### Locating a desired electron affinity among films that contain zinc

We screened 13 films that contain zinc for an electron affinity of 4.217 eV, within 0.040 eV, by calculating one candidate at a time with PBE in VASP. All calculations used structures previously relaxed with PBEsol.

The band gap of each candidate, known from earlier calculations, is listed below.

| candidate | crystal structure | film | band gap (eV) |
|---|---|---|---|
| Sr2ZnWO6(010) | P2_1/c | 11.2 Å | 2.2 |
| Zn6Te5Se(100) | C2 | 19.1 Å | 1.5 |
| MgZn3O4(11-20) | R3m | 6.4 Å | 1.7 |
| Zn2SeS(11-20) | R3m | 5.8 Å | 2.2 |
| ZnSe2(110) | Pa-3 | 6.6 Å | 0.8 |
| Zn2Cd2Te3Se(11-20) | – | 9 Å, Se at the surface | 1.5 |
| ZnHg4Se5(11-20) | R3m | 4.3 Å | 1.3 |
| MgZnCdO3(010) | Cm | 10.0 Å | 1.3 |
| SrZnTe2(110) | – | 9 Å, Zn at the surface | 0.2 |
| Mg2ZnO3(001) | I4/mmm | 19.0 Å | 2.2 |
| MgZn2O3(11-20) | P3m1 | 9.7 Å | 1.6 |
| ZnGeP2(110) | I-42d | 3.8 Å | 1.3 |
| MgZnPI(11-20) | P3m1 | 4.3 Å | 2.3 |

The selection relied on a trend observed earlier for films that contain zinc: where the band gap was larger, the electron affinity was mostly smaller.

1. The first candidate was Zn2Cd2Te3Se(11-20), with a calculated electron affinity of 3.867 eV.
2. Since the value fell short of the target, the next candidate was chosen with a smaller band gap. The calculation for ZnHg4Se5(11-20) (1.3 eV) yielded 4.062 eV.
3. The value lay below the target, and the search moved to a smaller band gap. The candidate ZnSe2(110), with a band gap of 0.8 eV, gave 4.218 eV.

This value fell within the tolerance, so the crystal was accepted and the search was concluded.